The target was a mean nearest-neighbour distance of 1.978 Å, within 0.030 Å. The candidates were 13 crystals of space group P2/m. I calculated one at a time, with SevenNet-l3i5 in SevenNet 0.13.0.

Here are the candidates with their known mean atomic masses:

```
candidate  mean atomic mass (u)
WMo3                        118
MgZnSi2N4                    25
Co3Cu5                       62
HfSi3O8                      33
FeCo2Pt                      92
ZrCrAgS4                     54
FeRuS4                       48
FeCo2Ni                      58
NaZnO4                       25
Zr3SiO8                      36
Sr4ZrHfO8                    53
FeCo2Pd                      70
AlCu2Ag                      65
```

Among crystals of space group P2/m, a higher mean atomic mass mostly goes with a larger mean nearest-neighbour distance. That guides the choice here.

The first candidate was FeCo2Pd. Its mean nearest-neighbour distance came out at 2.591 Å.

Too high. Next was MgZnSi2N4, with a lower mean atomic mass of 25 u. The result was 1.993 Å.

That matches 1.978 Å within the tolerance. This is the one. It took two runs.